Among 12 crystals of space group P4/nmm, we look for one whose density is 13.04 g/cm³, allowing 0.30 g/cm³. Each candidate's density is calculated in turn using PBE in the unnamed code. Each candidate's mean atomic mass is known already. These values are listed below.

```
candidate,mean atomic mass (u)
Sr2P,68.7
SnPb2O3,96.9
Se,79.0
TaPtCl,137.2
LiHgS,79.9
SnH,59.9
CaGaF3,33.4
KNaHCl,24.6
LaN,76.5
Mn,54.9
Ga2As,71.5
KBeBr,42.7
```

Earlier results for crystals of space group P4/nmm show that those with a higher mean atomic mass mostly have a higher density, and we use this to guide the choice of the next candidate.

Beginning with CaGaF3, we find a density of 3.41 g/cm³. That is too low, so the next candidate should have a higher mean atomic mass: TaPtCl, with 137.2 u, which gives 13.20 g/cm³. This crystal satisfies the target of 13.04 g/cm³, which ends the search.